Screening of crystals that contain hafnium for a specified formation energy

Which of the 12 crystals that contain hafnium has a formation energy of -3.3761 eV/atom, within 0.1000 eV/atom? To answer this, candidates were calculated one after another with LDA in VASP. The candidates and their known mean atomic masses are listed in the table below.

\begin{tabular}{lr}
\hline
candidate & mean atomic mass (u) \\
\hline
ZrHf2CN2 (P-3m1) & 81.4 \\
HfTi2C3 (Immm) & 51.7 \\
Zr2HfSe6 (P-3m1) & 92.8 \\
Hf2AgIrSn2 (R3m) & 149.1 \\
Hf6C5N (C2/m) & 95.4 \\
Zr2HfO6 (P-3m1) & 50.8 \\
BaHf2PbO6 (P4/mmm) & 79.8 \\
Ba2HfSi2O8 (P4bm) & 49.0 \\
ZrHfSiGe (Pmm2) & 92.6 \\
ZrHfO4 (I4\_1/a) & 55.6 \\
HfCdN2 (P3m1) & 79.7 \\
Hf2Be2AlSb (P-6m2) & 87.3 \\
\hline
\end{tabular}

For crystals that contain hafnium, previous calculations indicate that those with a higher mean atomic mass mostly also have a higher formation energy, and the next candidate was chosen on this basis.

1. The initial candidate was Hf6C5N, whose formation energy came out at -1.2720 eV/atom.
2. Since the value was too high, HfTi2C3 was calculated next, its mean atomic mass of 51.7 u being lower. The result was -0.9107 eV/atom.
3. Contrary to the rule of thumb, the value for HfTi2C3 lies further from the target, so the mean atomic mass is not all that matters. The search was continued. With the result above the target, the search moved to Ba2HfSi2O8, whose mean atomic mass is lower at 49.0 u, and obtained -3.4442 eV/atom.

As the value lies within the tolerance, this is the crystal sought, found after three runs.